**Crystals that contain hafnium with a desired effective electron mass**

Among 14 crystals that contain hafnium, we seek one with an effective electron mass of 0.48 mₑ ± 0.02 mₑ, computing candidates in turn with PBEsol using CP2K. Before these calculations, each structure was relaxed with PBE.

From earlier calculations, the candidates have the following band gaps:

```
candidate,band gap (eV)
HfPbO3 (I4/m),2.305
Hf2Sn3O10 (Cmmm),1.988
Ba4ZrHfSn2O12 (I4/mmm),1.868
HfGeO4 (I4_1md),1.696
Ba3HfTi2O9 (Amm2),2.164
HfZnO3 (Cm),2.424
Hf2SiGeO8 (C2/m),1.380
Li8HfO6 (R-3),5.442
ZrHfSiGeO8 (Pm),3.677
Sr2ZrHfO6 (P4/mcc),3.749
ZrHfSn2Pb4O12 (Amm2),1.882
HfWO5 (I4mm),1.378
Ba2SrHf3O9 (P-3m1),3.585
ZrHf3O8 (Amm2),4.340
```

Earlier results for crystals that contain hafnium show that a larger band gap mostly goes with a larger effective electron mass, which guides the choice.

For Sr2ZrHfO6, the first candidate, the effective electron mass is 0.66 mₑ. The value is too high. HfZnO3, with a smaller band gap (2.424 eV), gives 0.36 mₑ. To raise the result, the next candidate has a larger band gap: Ba2SrHf3O9 at 3.585 eV, yielding 0.47 mₑ. This crystal fulfils the requirement, and the search is complete after three runs.